Thickness of a film with (010) faces as a means of setting the net spin moment per atom of FeCo (Cmmm)

The following runs, performed with PBE in Quantum ESPRESSO, seek the thickness of a film with (010) faces that brings the net spin moment per atom of FeCo (Cmmm) to 2.283 μB, with a tolerance of 0.006 μB. Calculations are available only at the following settings: 4, 8.1, 12.1 and 16.2 Å.

Starting at 12.1 Å, the value obtained is 2.245 μB. The result lies below the target. To establish the direction of the trend, a second run is performed at 16.2 Å, with the result 2.242 μB. As the last step increased the distance from the target, the direction is reversed and a run at 4 Å follows. It yields 2.356 μB. With the target enclosed by the runs at 4 Å and 12.1 Å, the following calculation is made at the intermediate setting 8.1 Å, giving 2.282 μB. This meets the target: at 8.1 Å the value is 2.282 μB, after four runs in total.